The volume per atom of SnS2 (CdI2 type) depends on the strain along [11-20] under uniaxial stress. The setting at which it reaches 23.546 Å³, within 0.020 Å³, is located here by calculations with PBE+rVV10L in VASP 6.6.1. Only the settings -3, -2, -1 and 0 % are accessible to calculation.

The first run, at 0 %, gives 23.652 Å³. The next run uses -1 % and gives 23.545 Å³. This setting was chosen because the value so far was too high, and stretching a crystal usually gives it more volume. It agrees with the target of 23.546 Å³ within the tolerance, which concludes the search. An interpolation between the runs places the exact value of 23.546 Å³ at approximately -0.99 %.